## Screening of crystals of two elements for a specified phonon-limited resistivity at 300 K

Which of 12 crystals of two elements has a phonon-limited resistivity at 300 K of 7.26 μΩ cm, within 0.60 μΩ cm? Candidates are calculated one by one, using r2SCAN in the unnamed code. Values of Drude plasma energy from earlier calculations are available for all candidates and are given here.

| candidate | structure | Drude plasma energy (eV) |
|---|---|---|
| Hf2Si | I4/mcm | 3.55 |
| Au3Pd | I4/mmm | 7.16 |
| CaLi | CsCl type | 5.70 |
| TaW2 | P-3m1 | 7.11 |
| OsO2 | rutile | 3.43 |
| PtRh | P4/mmm | 9.13 |
| ZnIn2 | fluorite | 8.60 |
| AlCu | WC type | 6.08 |
| MoGe | WC type | 3.54 |
| AgAu3 | I4/mmm | 8.32 |
| PdPt3 | Cmmm | 7.75 |
| IrO2 | rutile | 3.89 |

In crystals of two elements, earlier calculations show the phonon-limited resistivity at 300 K tending to be lower when the Drude plasma energy is higher. Candidates are chosen with this in mind.

ZnIn2 was calculated first and gives 8.44 μΩ cm.

Being too high, this points towards a higher Drude plasma energy. The candidate PtRh, with a Drude plasma energy of 9.13 eV, gives 7.29 μΩ cm.

That identifies the crystal sought. The search is complete after two runs.